At which pressure does the lattice parameter c of GeSb2Te2Se2 (I-4m2) reach 11.023 Å, within 0.010 Å? We answer this with LDA calculations in VASP. The choice is limited to 0, 1, 2 and 4 GPa, the only settings at which runs can be made.

A first run at 0 GPa gives 11.102 Å.

Because pressure usually shortens the lattice parameters, a value that is too high points to 2 GPa. That run gives 10.950 Å.

From the last two runs, a linear estimate puts the target at about 1.0 GPa. At 1 GPa, the nearest available setting, the result is 11.023 Å.

This meets the target within the tolerance, and the search ends.